This section records a search for the share of Ga replaced by In at which the band gap of GaSe (single layer) equals 1.750 eV to within 0.001 eV. All runs used PBEsol in VASP. Only the settings 0, 33.3, 66.7, 83.3 and 100 % are open to calculation here.

A first calculation at 66.7 % gives 1.748 eV. Too low, but from one run alone I could not tell which way to move. A second run at 0 % gives 1.847 eV. The target lies between the results at 0 % and 66.7 %, so I ran 33.3 %, which lies between them. It gives 1.750 eV. I accepted this value, since it lies within the tolerance, and made no further runs.

The runs described above are listed below in chronological order.

\begin{tabular}{lr}
\hline
share replaced (\%) & band gap (eV) \\
\hline
66.7 & 1.748 \\
0 & 1.847 \\
33.3 & 1.750 \\
\hline
\end{tabular}